For MoO2 (single layer), we seek the biaxial strain in its plane that yields a minimum direct gap of 2.537 eV to within 0.010 eV, by means of HSE06 calculations in VASP 6.6.1. Structural relaxation was carried out beforehand at the PBEsol level. The settings considered here are limited to 0, +1, +2 and +4 %.

At 0 %, the first run returns 2.673 eV. With the extreme setting yielding an excessive value in the first run, the remaining candidates all lie on a single side. The subsequent calculation at +1 % returns 2.604 eV.

The last two runs, joined by a straight line, indicate a setting of about +2.0 %. The nearest available choice is +2 %, returning 2.542 eV. The target is reproduced within the tolerance, and the search terminates at this point.

The runs are tabulated below in the order in which they were made.

| strain (%) | minimum direct gap (eV) |
|---|---|
| 0 | 2.673 |
| 1 | 2.604 |
| 2 | 2.542 |